A worked search: ionisation energy across films that contain phosphorus

Here we search among crystals. There are 10 films that contain phosphorus to choose from. We want an ionisation energy of 5.92 eV (within 0.05 eV). Each calculation uses VASP with HSE06 and covers one candidate. All structures had already been relaxed with PBEsol. The calculations here used those structures. We already know the band gap of every candidate from earlier calculations. Here they are.

| candidate | crystal structure | film | band gap (eV) |
|---|---|---|---|
| Cd2PCl(11-20) | P3m1 | 8.6 Å | 1.702 |
| Al2AsP(11-20) | P3m1 | 9.8 Å | 2.342 |
| Li3P(10-10) | P6_3/mmc | 14.6 Å | 0.848 |
| BP(10-10) | wurtzite | 5.5 Å | 1.704 |
| Al4AsP3(11-20) | R3m | 3.9 Å | 2.912 |
| AlGa4P5(11-20) | R3m | 7.7 Å | 1.922 |
| Ga2InSb2P(100) | I-4m2 | 8.5 Å | 0.846 |
| MgZnPI(11-20) | P3m1 | 6.4 Å | 2.488 |
| InP(10-10) | wurtzite | 3.6 Å | 2.518 |
| Al4SbAs2P(010) | Cm | 10.2 Å | 1.282 |

We can use a trend seen in films that contain phosphorus. Those with a larger band gap mostly have a higher ionisation energy.

First up: Ga2InSb2P(100). We get an ionisation energy of 4.81 eV.

To bring the value up, the next candidate has a larger band gap: AlGa4P5(11-20) (1.922 eV). The result is 5.88 eV.

That is our crystal. In total we made two runs.